Which of these 13 crystals that contain zirconium has a formation energy of -0.36 eV/atom, within 0.07 eV/atom? We calculate the formation energy for one candidate at a time, using PET-MAD-S 1.6 in UPET. Earlier calculations give us the volume per atom of every candidate, listed here:

| candidate | volume per atom (Å³) |
|---|---|
| Zr3N2 (R-3c) | 14.48 |
| ZrTa5Au2 (P-4m2) | 18.14 |
| ZrHfN2 (P6_3/mmc) | 11.93 |
| ZrHf2WSi4 (Pmm2) | 17.06 |
| ZrTi3N4 (R-3m) | 10.18 |
| ZrZn2AuPd4 (R-3m) | 15.81 |
| ZrSi7C8 (P3m1) | 11.06 |
| ZrAg (P4/mmm) | 19.83 |
| ZrCd3 (Cu3Au type) | 21.06 |
| ZrHf4TiN4 (Pm) | 13.60 |
| Zr2HfTiN4 (Imm2) | 11.30 |
| Zr3AlC2 (P6_3/mmc) | 16.01 |
| Na2Zr3Cl8 (R3m) | 23.90 |

For crystals that contain zirconium, a larger volume per atom mostly goes with a higher formation energy, as earlier results show. That helps us decide which candidate to try.

1. We begin with Zr3N2, and the result is -1.67 eV/atom.
2. That is too low, so next we try a crystal with a larger volume per atom: ZrAg, whose volume per atom is 19.83 Å³. It gives -0.01 eV/atom.
3. A linear estimate based on the last two results points to a volume per atom of about 18.70 Å³. We pick ZrTa5Au2, whose volume per atom of 18.14 Å³ is nearest among the remaining crystals, and get -0.08 eV/atom.
4. Too high. So we look for a smaller volume per atom and choose ZrHf2WSi4, at 17.06 Å³. Its result is -0.35 eV/atom.

We have found our crystal, so the search is finished.